This section asks what share of S replaced by O brings the maximum zone-centre vibration frequency of Zn2AlAgS4 (I-42m) to 459.3 cm⁻¹. A tolerance of 10.0 cm⁻¹ applies, and the calculations use r2SCAN+D4 in the unnamed plane-wave code. No settings other than 0, 25, 50, 75 and 100 % can be run.

The search begins at 100 %, which yields 741.5 cm⁻¹. The opening run, at an outermost setting, returned a value above the target. All remaining candidates lie on one side of it. The search continues with 75 %, which gives 735.9 cm⁻¹. The right direction is now known, but more is needed. The next run at 25 % gives 695.3 cm⁻¹.

The last change brought the value closer without reaching the target. A further step to 0 % gives 453.9 cm⁻¹. This meets the target of 459.3 cm⁻¹ within the tolerance. Four runs were needed in total. Between the runs, the value would equal 459.3 cm⁻¹ at roughly 0.6 %.